Question: at which pressure does the lattice parameter c of VGe2BiS5 (P3m1) reach 15.251 Å, within 0.030 Å? Calculations with rVV10 in the unnamed code answer it. Runs can be made only at 0, 1.5, 3 and 6 GPa. Settings in between cannot be run.

The search begins at 1.5 GPa, with a result of 15.063 Å.

Because pressure usually shortens the lattice parameters and the current value is too low, the next setting to try is 0 GPa. This yields 15.268 Å.

The tolerance is met. The search stops here.